Suppose we need a crystal with a net spin moment per atom of 1.27 μB, within 0.10 μB, and we have 13 crystals that contain gadolinium to choose from. The net spin moment per atom is calculated with r2SCAN in VASP 6.6.1, one candidate at a time. The table below lists the mean nearest-neighbour distance of all candidates, taken from calculations done earlier.

```json
[
  {"candidate": "KGdO2 (R-3m)", "mean nearest-neighbour distance (Å)": 2.46},
  {"candidate": "GdRu2Si2 (I4/mmm)", "mean nearest-neighbour distance (Å)": 2.53},
  {"candidate": "GdMg (CsCl type)", "mean nearest-neighbour distance (Å)": 3.32},
  {"candidate": "GdRh3B (Pm-3m)", "mean nearest-neighbour distance (Å)": 2.27},
  {"candidate": "GdZn (CsCl type)", "mean nearest-neighbour distance (Å)": 3.10},
  {"candidate": "GdBi (rock salt)", "mean nearest-neighbour distance (Å)": 3.19},
  {"candidate": "Gd2TeO2 (I4/mmm)", "mean nearest-neighbour distance (Å)": 2.51},
  {"candidate": "GdN (rock salt)", "mean nearest-neighbour distance (Å)": 2.49},
  {"candidate": "GdS (rock salt)", "mean nearest-neighbour distance (Å)": 2.79},
  {"candidate": "Gd3InN (Pm-3m)", "mean nearest-neighbour distance (Å)": 2.64},
  {"candidate": "LaGdO3 (P3m1)", "mean nearest-neighbour distance (Å)": 2.36},
  {"candidate": "GdGaO3 (cubic perovskite)", "mean nearest-neighbour distance (Å)": 2.07},
  {"candidate": "GdInN2 (R-3m)", "mean nearest-neighbour distance (Å)": 2.40}
]
```

Earlier work on crystals that contain gadolinium shows a trend that helps here, since a larger mean nearest-neighbour distance tends to come with a larger net spin moment per atom. Following this trend, we can pick the next candidate more sensibly.

For Gd3InN, the first candidate, the result is 4.39 μB. This is too high, so we next try a crystal with a smaller mean nearest-neighbour distance: GdRh3B, whose mean nearest-neighbour distance is 2.27 Å. It gives 1.27 μB. That is close enough to 1.27 μB, which makes this crystal the one we wanted. We needed two runs to find it.